Selecting from crystals that contain lanthanum by their volumes per atom

The aim of this search is to find which of 12 crystals that contain lanthanum has a volume per atom of 24.5 Å³, within 0.7 Å³. The volume per atom is calculated with PET-MAD-S 1.6 in UPET for one candidate at a time. Each candidate's mean atomic mass is known from the outset and is listed below.

| candidate | mean atomic mass (u) |
|---|---|
| KLaZnH6 (P3m1) | 28 |
| LaIr3Pb2 (P6/mmm) | 188 |
| La3In (Fm-3m) | 133 |
| LaLuF6 (P2/m) | 53 |
| La2CF (R-3m) | 77 |
| CaLa2S4 (I-42d) | 64 |
| LaPdRuSn2 (I-4m2) | 117 |
| LaPd2Sn (P4/mmm) | 118 |
| LaNbSe4 (I4_1/a) | 91 |
| La2In8Ir (P4/mmm) | 126 |
| LaAlO3 (cubic perovskite) | 43 |
| LaTa2AgO7 (I-4m2) | 66 |

Earlier results for crystals that contain lanthanum indicate that a higher mean atomic mass mostly goes together with a larger volume per atom. The choice of candidates was based on this.

1. For LaPd2Sn, the first candidate, the volume per atom is 21.4 Å³.
2. With the result too low, La3In is chosen next for its higher mean atomic mass of 133 u. It gives 31.8 Å³.
3. A straight line through the last two results puts the target at a mean atomic mass of about 122 u. Of the remaining candidates, La2In8Ir comes nearest, with 126 u, and it gives 24.9 Å³.

Since this lies within the tolerance, the crystal in question is the one sought, and the search stops after three runs.